This search goes through 9 crystals that contain aluminium to find one with a formation energy of -3.292 eV/atom within 0.100 eV/atom. The calculations use r2SCAN in VASP 6.6.1, one crystal at a time. Earlier calculations provide the mean nearest-neighbour distance for every candidate, as summarised below.

```
candidate    structure  mean nearest-neighbour distance (Å)
Al5InSb2As4         Pm                                2.515
Al2CuAgO4        P-6m2                                1.918
LaTa2AlSe8          C2                                2.514
TaNb3Al4O16       Immm                                1.938
AlIn7N8          P-42m                                2.082
Al12Sb2AsP9         Cm                                2.393
AlInP2              Cm                                2.409
Al2SiO5            P-1                                1.717
AlPS4              I-4                                2.085
```

Earlier results for crystals that contain aluminium show that those with a larger mean nearest-neighbour distance mostly have a higher formation energy. This guides the choice of the next candidate.

The first candidate is AlIn7N8, and its formation energy comes out as -0.290 eV/atom.

Since the value is too high, the next candidate is Al2SiO5, with a smaller mean nearest-neighbour distance of 1.717 Å. Its result is -3.261 eV/atom.

This is the crystal that was looked for, so the search ends here.